At which biaxial strain in the (110) plane does the mean nearest-neighbour distance of YGaN2 (P-4m2) come to 2.0966 Å, within 0.0005 Å? This is found out here by a series of calculations with LAK, carried out in VASP 6.6.1. Runs are restricted to a fixed set of settings, namely -0.75, 0, +0.75 and +1.5 %.

The search is started at 0 %, where 2.0936 Å is obtained.

So far the result is too low. It is known that stretching a crystal usually moves its atoms apart. Accordingly, +0.75 % is tried next, and 2.0966 Å is obtained. The difference from the target, 2.0966 Å, is now within the tolerance, so the search can be ended.